Which of the crystals of space group I-4m2 has the wanted effective hole mass?

The question is which of 9 crystals of space group I-4m2 has an effective hole mass of 1.04 mₑ, within 0.09 mₑ. It is answered by calculating the effective hole mass of the candidates one by one, with LDA in VASP. Before the search is started, the known values of band gap for the candidates are listed, taken from earlier calculations.

```
candidate   band gap (eV)
Th2SiGeO8           4.411
GaB2PN2             0.798
ScTaO4              2.632
Ga2InN3             0.828
NbAlSiGeO8          3.420
HfTiO4              2.245
Ga5As3P2            1.001
Zn5TeS4             1.050
LuTaO4              2.632
```

The choice of candidates can be guided by earlier results for crystals of space group I-4m2. In those, the effective hole mass was mostly larger when the band gap was larger.

1. A value of 2.86 mₑ is obtained for LuTaO4, the first candidate.
2. The result lies above the target. For this reason Ga2InN3 is taken next, as its band gap is smaller (0.828 eV). A value of 0.25 mₑ is obtained.
3. The next candidate is chosen with a straight line through the last two results, which meets the target at a band gap of about 1.374 eV. This is closest to Zn5TeS4 (1.050 eV), which gives 0.44 mₑ.
4. The value is too low. The next candidate is therefore HfTiO4, whose band gap of 2.245 eV is larger, and 2.38 mₑ is found for it.

The search ends without a match. From the results obtained so far and the rule used to guide the search, the wanted crystal is expected to have a band gap between 1.050 eV and 2.245 eV, but none of the untried candidates falls in that range. The closest result, 0.44 mₑ, was obtained for Zn5TeS4.